Adjusting the strain along [100] under uniaxial stress to obtain a chosen minimum direct gap for Si2N2O (Cmc2_1)

The question addressed by these PBE calculations in VASP is at which strain along [100] under uniaxial stress the minimum direct gap of Si2N2O (Cmc2_1) equals 4.83 eV, within a tolerance of 0.01 eV. Runs can be performed at -1, 0, +1 and +2 %, and at no settings in between.

The search begins at +2 %, with a result of 4.73 eV. The opening run sat at one end of the available settings, and the value it produced was too low. The remaining candidates all lie on one side, so 0 % comes next. Its result is 4.92 eV. From the last two runs, a linear estimate puts the target at about +0.9 %. The closest setting available is +1 %, and there the result is 4.83 eV. The result lies within the tolerance, and the search is complete after three runs.

The runs discussed above are summarized below, listed in the sequence in which they were made.

| strain (%) | minimum direct gap (eV) |
|---|---|
| 2 | 4.73 |
| 0 | 4.92 |
| 1 | 4.83 |